Which of 9 crystals of two elements has a bulk modulus of 110 GPa, within 7 GPa? We calculate the bulk modulus one candidate at a time with r2SCAN in VASP.

From earlier calculations, the candidates have the following volumes per atom:

| candidate | volume per atom (Å³) |
|---|---|
| WS3 (ReO3 type) | 25.252 |
| Pt3Ru (Cu3Au type) | 14.874 |
| InPd (CsCl type) | 17.531 |
| WSi2 (I4/mmm) | 13.429 |
| TaC (NiAs type) | 11.747 |
| YTl3 (Cu3Au type) | 26.543 |
| PtSn2 (fluorite) | 22.636 |
| NbP (WC type) | 15.988 |
| PtSi (CsCl type) | 14.276 |

Earlier results for crystals of two elements show that a larger volume per atom mostly goes with a lower bulk modulus, which guides the choice. First, PtSi is calculated: 203 GPa. The value is too high. InPd, with a larger volume per atom (17.531 Å³), gives 133 GPa. Too high. A larger volume per atom is needed, so PtSn2 (volume per atom 22.636 Å³) is calculated, giving 107 GPa. With this result, the crystal matching 110 GPa is found.